HfSe2 (CdI2 type): lattice parameter a as a function of share of Hf replaced by In

The question is at which share of Hf replaced by In the lattice parameter a of HfSe2 (CdI2 type) reaches 3.8436 Å, within 0.0020 Å. Calculations with rVV10 in the unnamed code answer it. Only the settings 0, 5.56, 11.11 and 25 % are available for runs.

A first calculation at 0 % yields 3.7945 Å.

The opening run used the extreme setting at one end. Its value lay below the target. The remaining candidates all lie on one side of it. Of these, 5.56 % comes next. It yields 3.8049 Å.

The last two runs define a straight line. It meets the target at about 26.2 %. At 25 %, the nearest setting, the value is 3.8425 Å.

This lies within the tolerance, and the search ends.